For Si7PbC8 (P3m1), the pressure giving a lattice parameter c of 20.266 Å within 0.020 Å is located with LDA calculations in VASP. The settings available for runs are limited to 0, 4, 8, 12 and 16 GPa.

A first run is made at 0 GPa, giving 20.718 Å. It is known that pressure usually shortens the lattice parameters. With the current value too high, 8 GPa was therefore chosen next, and 20.480 Å was obtained. From a straight line through the last two results, the target is expected at about 15.2 GPa. The run at 16 GPa, the nearest possible, gives 20.276 Å. Since the target is reached within the tolerance, the search is complete.

All runs described above are listed below in the order in which they were made.

```
pressure (GPa)   c (Å)
0               20.718
8               20.480
16              20.276
```